# Adjustment of biaxial strain in the (100) plane for a prescribed density of MoP2 (Cmc2_1)

For MoP2 (Cmc2_1), the biaxial strain in the (100) plane is to be found at which the density equals 5.90 g/cm³ to within 0.02 g/cm³. The question is answered by calculations with vdW-DF3-opt1, using Quantum ESPRESSO 7.5. No settings other than -2, -1, 0, +1 and +2 % were considered in the calculations.

At −2 %, the first run yields 6.11 g/cm³. The next run used −1 %, which gave 6.03 g/cm³. This setting was chosen on the side indicated by physics, since stretching a crystal usually lowers its density and the preceding value was too high. The target is estimated at about +0.6 % by a straight line through the two latest runs. The nearest setting that can be used is +1 %, and it gives 5.87 g/cm³. With the target between the values at −1 % and +1 %, 0 % is chosen next, giving 5.95 g/cm³. No setting met the tolerance. The target 5.90 g/cm³ lies between the results for the neighbouring settings 0 % and +1 %, but neither result falls within the tolerance. The closest result, 5.87 g/cm³, was obtained with +1 %. A linear interpolation between the two results reaches the target at about +0.6 %.